At which biaxial strain in its plane does the band gap of GeSe (single layer) attain 1.733 eV, within a tolerance of 0.040 eV? This question is addressed by GLLB-SC calculations in GPAW 26.7.0. Prior to these calculations, all structures had been relaxed using PBEsol. The available runs are restricted to settings of -1.5, 0, +1.5 and +3 %.

The search starts at 0 % and returns 1.502 eV. The value lies below the target. To establish the direction of change, a second run at +1.5 % is made, giving 1.712 eV. The result agrees with the target of 1.733 eV within the tolerance, which concludes the search.